### Selecting a crystal from crystals that contain antimony by its density

A density of 6.579 g/cm³, within 0.100 g/cm³, is the target. The 11 candidates are crystals that contain antimony, and each is calculated individually with PET-MAD-S 1.6 in UPET 0.3.1. The mean atomic mass of each candidate is already known and listed below.

| candidate | structure | mean atomic mass (u) |
|---|---|---|
| CdSb | Pbca | 117.1 |
| AlGa3SbP3 | Amm2 | 56.4 |
| AlSbP2Br2 | P2/m | 61.7 |
| GaAlSb2 | P3m1 | 85.1 |
| AlGaInSb2P | C222_1 | 81.0 |
| AlGa3Sb2As2 | Amm2 | 78.7 |
| Ga5SbAsP3 | R3m | 63.8 |
| Li6BiSb | P-6m2 | 46.5 |
| In4SbAsP2 | Pmm2 | 89.7 |
| Ga4InSb4As | R3m | 95.6 |
| AlIn3Sb3As | Pmmm | 101.5 |

Within crystals that contain antimony, earlier results show a trend. Those whose mean atomic mass is higher mostly have a density that is higher. This trend guides which candidate is taken next.

The first candidate is AlGaInSb2P. Its density comes out as 4.848 g/cm³. A result that is too low calls for a higher mean atomic mass. The candidate CdSb has 117.1 u. It yields 6.636 g/cm³. With this result, the target of 6.579 g/cm³ is met within the tolerance. The crystal sought has thus been found.